At what strain along [100] under uniaxial stress does the volume per atom of SiS2 (Ibam) reach 23.66 Å³, within 0.01 Å³? We answer this with PBE+D3(BJ) calculations in Quantum ESPRESSO. Keep the available settings in mind. They are 0, +1.2, +2.4 and +3.6 %, and nothing in between.

First run: at 0 %, we get 23.60 Å³.
With the value too low, we look to what we know: stretching a crystal usually gives it more volume. This points to +2.4 %, which gives 23.71 Å³.
A straight line through the last two runs reaches the target at about +1.3 %. The nearest available setting is +1.2 %. It gives 23.65 Å³.
That is within the tolerance, so the search stops here.